## Search over biaxial strain in the (001) plane for a chosen volume per atom of Al2Cu (antifluorite)

A volume per atom of 15.306 Å³, within 0.030 Å³, is targeted for Al2Cu (antifluorite) by varying the biaxial strain in the (001) plane. All runs were made in SIESTA 5.4.2 with LDA. Runs can only be performed at the following settings: -3, -2, -1 and 0 %.

A first calculation was made at 0 %, giving 15.370 Å³. The value so far is too high. Since stretching a crystal usually gives it more volume, the next run uses -1 %, which gives 15.197 Å³. Between the adjacent settings -1 % and 0 %, the result passes through the target of 15.306 Å³, but both values miss it by more than the tolerance. The best available setting is therefore 0 %, with 15.370 Å³. A linear estimate puts the crossing at about -0.4 %.